Using PET-MAD-S 1.6 in UPET, I searched for the strain along [11-20] under uniaxial stress that gives MgSnAs2 (R3m) a uniaxial stress of 0.790 GPa, within 0.090 GPa. Only the settings -1.5, -0.75, +0.75 and +1.5 % can be calculated here.

The run at +0.75 % comes first and gives 0.437 GPa.

The last result was too low. Since more stretching needs more tensile stress, the target lies toward +1.5 %, and that run gave 0.844 GPa. This falls within the tolerance, so I ended the search.